Using PBEsol in VASP 6.6.1, we calculate the band gap of 12 crystals that contain scandium one at a time until one reaches 0.60 eV, within 0.09 eV. Earlier calculations give the formation energy of each candidate, as listed in the following table.

| candidate | structure | formation energy (eV/atom) |
|---|---|---|
| Sc2AlInN4 | I4/mmm | -1.2311 |
| Sc3InSe2O4 | Amm2 | -2.4736 |
| ScAgSn | half-Heusler | -0.4950 |
| LaScAl4 | F-43m | -0.4428 |
| ScBC | P6_3/mmc | -0.7137 |
| Lu2ScInN4 | I-4m2 | -1.4210 |
| Sc3AlIn2N6 | Pmm2 | -1.1193 |
| Sc9Al2InN12 | C2/m | -1.7349 |
| ScGaAsN | P3m1 | -0.8953 |
| BaSrScTaO6 | P4_2/mmc | -3.2922 |
| ScZnPt | Cmcm | -0.9287 |
| Sc2AlGa2N5 | I-4m2 | -1.1563 |

Among crystals that contain scandium, a higher formation energy has mostly gone together with a smaller band gap in earlier results, and the search makes use of this. Starting with ScGaAsN, we obtain a band gap of 0.45 eV. Being below the target, this result leads us to ScZnPt, which has a lower formation energy of -0.9287 eV/atom. The calculation returns 0.00 eV. Against the guiding tendency, ScZnPt ends up further from the target, a reminder that the formation energy is not all that counts. We carry on. As the value is too low, the next candidate should have a lower formation energy. For Lu2ScInN4, with -1.4210 eV/atom, the calculation gives 0.54 eV. That crystal meets the target within the tolerance, so the search concludes here, having taken three runs.